The task is to find the pressure at which the lattice parameter a of ScInN2 (P4/mmm) reaches 3.2416 Å, within 0.0010 Å. This is answered by calculations with PBE in SIESTA. Runs are possible at 0, 1.5, 3 and 4.5 GPa, and at no intermediate or other setting.

At 0 GPa, the first calculation yields 3.2686 Å. It is known that pressure usually shortens the lattice parameters. As the value so far is too high, the next setting lies on the side this indicates, and the run at 3 GPa gives 3.2505 Å.

Taking the last two runs and assuming a straight line, the target is expected near 4.5 GPa. The nearest possible setting is 4.5 GPa, and it gives 3.2419 Å. This lies within the tolerance of the target value, and no further runs are needed.